The question is at which pressure the mean nearest-neighbour distance of SnSiO4 (Pmmm) comes to 1.8505 Å to within 0.0020 Å. It is answered by calculations with PET-OMAD-S in UPET 0.3.1. Only the settings 0, 5, 10 and 20 GPa are available for the calculations.

Run 1, at 0 GPa, gives 1.8769 Å. At this stage the result is too high, and pressure usually brings the atoms closer together. Setting 5 GPa is therefore run next. It gives 1.8634 Å. Drawing a straight line through the two latest results puts the target near 9.8 GPa, so the next run is at 10 GPa. It gives 1.8514 Å. That lies within the tolerance, and no further runs are needed.